### Crystals of space group I4/mmm that contain nitrogen: identification of a crystal with a specified Young's modulus

The search covers 9 crystals of space group I4/mmm that contain nitrogen, with the aim of finding a Young's modulus of 299.70 GPa (tolerance 10.00 GPa). Candidates were calculated one after another with PET-OMAD-S in UPET 0.3.1.

The table below lists the formation energy of each candidate as known from earlier calculations.

<table>
<tr><th>candidate</th><th>formation energy (eV/atom)</th></tr>
<tr><td>YSc2N3</td><td>-1.965</td></tr>
<tr><td>Sc4InN5</td><td>-1.622</td></tr>
<tr><td>YAl2GaN4</td><td>-0.940</td></tr>
<tr><td>Sc3InN4</td><td>-1.489</td></tr>
<tr><td>Sc4AlN5</td><td>-1.887</td></tr>
<tr><td>RbN2</td><td>-0.203</td></tr>
<tr><td>Sc4GaN5</td><td>-1.685</td></tr>
<tr><td>Y2Sc2AlN5</td><td>-1.727</td></tr>
<tr><td>Sr5CaBi2N2</td><td>-0.981</td></tr>
</table>

Among crystals of space group I4/mmm that contain nitrogen, a higher formation energy has mostly gone with a lower Young's modulus in earlier results, and the selection was made accordingly.

1. First, Sc4GaN5 was calculated. The result is 365.19 GPa.
2. The result is too high. The next candidate, Sc3InN4, has a higher formation energy (-1.489 eV/atom) and gives 325.27 GPa.
3. The value lies above the target. Sr5CaBi2N2, whose formation energy is higher at -0.981 eV/atom, was calculated next and gives 98.35 GPa.

The search ended without a match. From the results obtained and the selection rule, the target crystal is expected to have a formation energy between -1.489 eV/atom and -0.981 eV/atom, but none of the untried candidates falls in this interval. The closest value was obtained for Sc3InN4, at 325.27 GPa.